The question now is at which pressure the minimum optical phonon frequency of ThB12 (Fm-3m) reaches 257.2 cm⁻¹, to within 0.7 cm⁻¹. I answer it with r2SCAN calculations in VASP 6.6.1. Keep in mind that the only settings I am able to compute are 0, 2.5, 5 and 10 GPa.

Starting at 2.5 GPa, I find 253.7 cm⁻¹. Too low, then. I do not yet know which way to move, so I try 5 GPa, which gives 257.5 cm⁻¹. This is close enough to the target of 257.2 cm⁻¹, and the search ends after two runs.